### Strain along [110] under uniaxial stress as a control on the uniaxial stress of SrCaTi2O6 (I-42m)

At which strain along [110] under uniaxial stress would the uniaxial stress of SrCaTi2O6 (I-42m) come to -1.55 GPa, within 0.20 GPa? We answered this with rigid-ion Morse runs in LAMMPS 22 Jul 2025. The available runs covered -1, -0.5, +0.5 and +1 % and no other settings.

At -0.5 %, the first result was -0.95 GPa.

So far the value had been too high. As more stretching needs more tensile stress, the search continued at -1 %, where the result was -1.93 GPa.

The search ended without a match. -1 % and -0.5 % were adjacent settings whose results bracketed -1.55 GPa, yet both fell outside the tolerance. -1 % came closest with -1.93 GPa. Linear interpolation put the target at roughly -0.81 %.